This part of the work searches over thickness of a film with (010) faces for NaCdSb (Pnma) until its band gap matches 0.195 eV to within 0.020 eV, using LDA calculations in CP2K 2026.2. For the geometry, we relied on structures relaxed earlier with r2SCAN. We can carry out the calculations at 4.7, 7.1, 9.4 and 11.8 Å, and at no other settings.

First up is the run at 9.4 Å, which gives 0.248 eV.

Since the value is too high and one run can't show the direction, we checked 7.1 Å as well, which gives 0.392 eV.

Wrong direction. Switching to the other side, at 11.8 Å, we get 0.188 eV.

We are now within the tolerance of the target, so no further runs are needed. In total the search took three runs.